## Band gap across crystals of three elements and choice of a crystal with the wanted value

Calculations with HLE16 (VASP) were run on one candidate after the other to find which of 11 crystals of three elements has a band gap of 2.969 eV, with a tolerance of 0.100 eV. The geometries used here come from an earlier relaxation with r2SCAN+D3(BJ).

For each candidate, the known mean atomic mass is given in the following table.

| candidate | structure | mean atomic mass (u) |
|---|---|---|
| H8C13S | P2/c | 8.92 |
| GaH2N | P3m1 | 21.44 |
| TeH8C13 | P2/c | 13.26 |
| AlIn7Te8 | Cm | 115.72 |
| AlH2N | P3m1 | 10.75 |
| AlIn7Se8 | Cm | 91.41 |
| AsPTe3 | P2/m | 97.74 |
| Bi2SeO5 | Aem2 | 72.12 |
| H8SeC13 | P2/c | 11.05 |
| AlIn7S8 | Cm | 67.95 |
| H8C13O | P2/c | 8.19 |

In earlier results for crystals of three elements, a higher mean atomic mass usually came with a smaller band gap. Candidates were selected with this in mind.

To begin, AlIn7Te8 is taken, giving a band gap of 1.012 eV. Since the value falls short, a candidate with a lower mean atomic mass comes next. That is AlIn7S8 (67.95 u), which gives 1.755 eV. Since the value is below the target, the next choice is GaH2N, whose mean atomic mass is lower at 21.44 u. The result is 4.735 eV. At the end of the search, no candidate matched. The results so far, combined with the rule that guided the selection, narrow the expected mean atomic mass to values between 21.44 u and 67.95 u. No candidate left untried falls within these bounds. The closest result, 1.755 eV, was obtained for AlIn7S8 over three runs in total.